Transverse speed of sound among crystals of three elements

Search among 13 crystals of three elements for a transverse speed of sound of 2.760 km/s, within 0.100 km/s. Each transverse speed of sound is calculated separately, with r2SCAN in VASP. Below is the volume per atom for each candidate, taken from earlier calculations.

```
candidate         structure  volume per atom (Å³)
SnSiO4                 Cmmm                 9.861
AlInP2                 P3m1                22.975
RuWO4               P-42_1m                10.900
InBAs2                P-4m2                20.339
RbCdBr3    cubic perovskite                33.436
NbSiAs               P4/nmm                16.174
Sn3SeS2               P-3m1                25.405
In3Sb2As               Imm2                32.881
SrSi2Ge2              P-3m1                22.919
Al2SbAs               P-3m1                20.702
AlBP2                   R3m                15.996
AlBN2                  P3m1                 8.217
KNiF3      cubic perovskite                12.876
```

Earlier data on crystals of three elements help here. Those with a larger volume per atom tend to have a lower transverse speed of sound. So the volume per atom points to the next candidate.

For SnSiO4, the first candidate, the calculation gives 4.878 km/s.

Too high. Next comes a crystal with a larger volume per atom, SrSi2Ge2 (22.919 Å³). Result: 2.790 km/s.

This crystal matches the target 2.760 km/s. The search stops after two runs.